Task: which of 15 crystals of two elements has a mean nearest-neighbour distance of 2.844 Å, within 0.050 Å? We calculate the mean nearest-neighbour distance with PET-OMat-S in UPET 0.3.1, one candidate at a time. For every candidate, the mean atomic mass is known in advance. Here it is.

| candidate | structure | mean atomic mass (u) |
|---|---|---|
| AlCu | WC type | 45.3 |
| Rb2Se | antifluorite | 83.3 |
| CaGe | Cmcm | 56.4 |
| CsSb | P6_3/mmc | 127.3 |
| ZnCu6 | R-3m | 63.8 |
| AlP | Pa-3 | 29.0 |
| Ta4W3 | R3m | 182.2 |
| AlCu | P4/mmm | 45.3 |
| InBr | Cmcm | 97.4 |
| SiGe3 | R-3m | 61.5 |
| Al3Mo | I4/mmm | 44.2 |
| Ti2C | R-3m | 35.9 |
| TiGe2 | P6_222 | 64.4 |
| Ru3Mo | Imm2 | 99.8 |
| Ag5Sn | R32 | 109.7 |

Which candidate comes next? For crystals of two elements, earlier results help. A higher mean atomic mass there mostly means a larger mean nearest-neighbour distance. For AlP, the first candidate, the mean nearest-neighbour distance is 2.335 Å. Too low. We move to a higher mean atomic mass and choose Rb2Se, whose mean atomic mass is 83.3 u. The result is 3.519 Å. From the last two points, a straight line suggests a mean atomic mass near 52.3 u. We take CaGe, which has 56.4 u. The result is 2.861 Å. This value is close enough to 2.844 Å. We have found our crystal.